For WSnO4 (Pnna), we search for the biaxial strain in the (100) plane that brings the density to 7.368 g/cm³, allowing a deviation of 0.020 g/cm³. All runs use PET-OMAD-S in UPET 0.3.1. Only the following settings are available for runs: -1, 0, +1 and +2 %.

A first calculation at 0 % yields 7.483 g/cm³.

Our current result is too high. We know that stretching a crystal usually lowers its density, and this tells us to move to +1 %. There the value is 7.364 g/cm³.

The result at +1 %, 7.364 g/cm³, is close enough to 7.368 g/cm³, and we stop after two runs.

Between the runs, interpolation puts the exact target of 7.368 g/cm³ at about +0.97 %.